Finding the pressure that gives AlH3 (R-3c) a chosen mean nearest-neighbour distance

This page records a search for the pressure at which the mean nearest-neighbour distance of AlH3 (R-3c) comes to 1.66 Å, with a tolerance of 0.01 Å. All runs use PBEsol in Quantum ESPRESSO. The runs are restricted to 0, 5, 10, 15 and 20 GPa. No other settings can be used.

The search begins with a run at 5 GPa, giving 1.71 Å. The value so far is too high. Since pressure usually brings the atoms closer together, the next run moves to 15 GPa, which gives 1.68 Å. On a straight line through the two most recent points, the target would be met at about 21.7 GPa. The closest available setting, 20 GPa, gives 1.66 Å. This meets the target of 1.66 Å within the tolerance, so no further runs are needed.